## Matching a wanted formation energy within crystals of space group Cmmm

Out of 10 crystals of space group Cmmm, which has a formation energy of -1.438 eV/atom, within 0.060 eV/atom? I computed candidates one after another with PBEsol in GPAW. Here are the candidates with their mean nearest-neighbour distance, taken from earlier calculations:

| candidate | mean nearest-neighbour distance (Å) |
|---|---|
| Mg3ZnS2O2 | 2.24 |
| VSnS4 | 2.38 |
| Co2NiRuSi8 | 2.32 |
| TaAl4W | 2.72 |
| HfWO4 | 2.02 |
| In2Ag9Au | 2.87 |
| CdSn2Pb3S6 | 2.78 |
| NbMoS4 | 2.38 |
| Fe4Co3Ni | 2.42 |
| TaWSi2Ge2 | 2.67 |

Going by past results for crystals of space group Cmmm, those with a larger mean nearest-neighbour distance mostly show a higher formation energy, and the candidate is chosen accordingly. First candidate TaAl4W, result 0.020 eV/atom. Too high. A smaller mean nearest-neighbour distance should help, so HfWO4 (2.02 Å) comes next and yields -2.529 eV/atom. Linear estimate: the target sits at a mean nearest-neighbour distance near 2.32 Å. Of the remaining candidates, Co2NiRuSi8 (2.32 Å) is closest, giving -0.483 eV/atom. A straight line through the last two results puts the target at a mean nearest-neighbour distance of about 2.18 Å. Closest among those left is Mg3ZnS2O2 (2.24 Å), which gives -1.515 eV/atom. The search stops here with no candidate found. Both the data so far and the guiding rule point to a mean nearest-neighbour distance between 2.24 Å and 2.32 Å. No untried crystal has one in that range. The closest after four runs was the value for Mg3ZnS2O2, -1.515 eV/atom.